### Target density for ZnGeN2 (Pna2_1): search over biaxial strain in the (001) plane

The aim is to find the biaxial strain in the (001) plane at which ZnGeN2 (Pna2_1) has a density of 6.09 g/cm³, to within 0.01 g/cm³. Calculations use PET-MAD-S 1.6 in UPET. We can run the calculation at -0.5, 0, +0.5 and +1 %, but not at any other setting.

At 0 %, the first result is 6.07 g/cm³. The current result is too low, and stretching a crystal usually lowers its density. The search accordingly continues with −0.5 % and obtains 6.12 g/cm³. Between the neighbouring settings −0.5 % and 0 %, the result passes 6.09 g/cm³, but neither setting lands within the tolerance. The best available is 0 %, which gives 6.07 g/cm³. Interpolating linearly between the two results gives an estimate of about −0.20 %.